Finding a target maximum gap near the Fermi level among iodine-doped crystals

Using VASP with rev-vdW-DF2, we calculate the maximum gap near the Fermi level of 10 iodine-doped crystals one at a time, until one reaches 0.527 eV within 0.008 eV. For reference, we list the distance to the site's neighbours of each candidate. These values come from earlier calculations.

| candidate | crystal structure | defect | mean distance to neighbours (Å) |
|---|---|---|---|
| H6C6Br3N | P2_1/m | I-doped, cell of 32 atoms | 2.1170 |
| ZrHf3Se5S3 | Cm | I-doped, cell of 24 atoms | 2.9433 |
| WMo3Te8 | P-6m2 | I-doped, cell of 36 atoms | 2.8184 |
| Bi2Te3 | R-3m | I-doped, cell of 35 atoms | 3.2765 |
| WMoSe4 | Pmma | I-doped, cell of 24 atoms | 2.7890 |
| W2Te3S | P3m1 | I-doped, cell of 24 atoms | 2.7904 |
| Sn2SeS3 | P3m1 | I-doped, cell of 24 atoms | 3.0387 |
| Mo2TeSe2S | P3m1 | I-doped, cell of 24 atoms | 2.7605 |
| GeSb2Te3Se | Pm | I-doped, cell of 28 atoms | 3.0440 |
| WTe2 | P6_3/mmc | I-doped, cell of 24 atoms | 2.7811 |

Earlier results for iodine-doped crystals show that those with a larger distance to the site's neighbours mostly have a smaller maximum gap near the Fermi level. We use this to guide the choice of candidates.

The first candidate is I-doped W2Te3S, and its maximum gap near the Fermi level comes out as 0.451 eV. The result is below the target. We therefore choose a candidate with a smaller distance to the site's neighbours, namely I-doped Mo2TeSe2S at 2.7605 Å, and obtain 0.526 eV. With this, the target of 0.527 eV is met, and the search among the crystals ends.